Identifying a crystal with the required electron affinity among films that contain nitrogen

Among 12 films that contain nitrogen, which one has an electron affinity of 4.067 eV, to within 0.100 eV? Candidates are calculated one after the other with PBE in GPAW. Earlier calculations provide the band gap for every candidate, as summarised in the following table.

| candidate | crystal structure | film | band gap (eV) |
|---|---|---|---|
| ScBN2(110) | C2/m | 7.8 Å | 1.9 |
| In2PN(11-20) | P3m1 | 3.9 Å | 1.5 |
| Nb3N5(001) | Cmcm | 5.2 Å | 0.5 |
| In2AsN(11-20) | P3m1 | 3.9 Å | 1.2 |
| Sr4BrN2F(11-20) | – | 8 Å, Br at the surface | 0.8 |
| InAlN2(110) | I-42d | 5.0 Å | 0.7 |
| InBPN(11-20) | R3m | 8.5 Å | 0.2 |
| GaAlN2(11-20) | P3m1 | 6.3 Å | 2.2 |
| Al4N3F3(100) | C2 | 4.1 Å | 0.4 |
| Ge6P2N4O3(110) | – | 9 Å, P at the surface | 0.5 |
| AlB2N3(010) | Cm | 5.3 Å | 2.5 |
| NaNO2(010) | Imm2 | 5.5 Å | 2.6 |

Among films that contain nitrogen, a larger band gap has mostly been found together with a smaller electron affinity in earlier results, and the search is directed accordingly.

1. InBPN(11-20) is taken as the first candidate. The calculated electron affinity is 4.620 eV.
2. As the result is too high, a candidate with a larger band gap is taken next. For Sr4BrN2F(11-20) (0.8 eV), the calculation gives 2.013 eV.
3. Fitting a straight line to the last two points gives a band gap of roughly 0.3 eV for the target. Among the candidates left, Al4N3F3(100), with 0.4 eV, is closest. Its result is 4.007 eV.

The value agrees with the target of 4.067 eV within the tolerance, so this crystal is the one being looked for.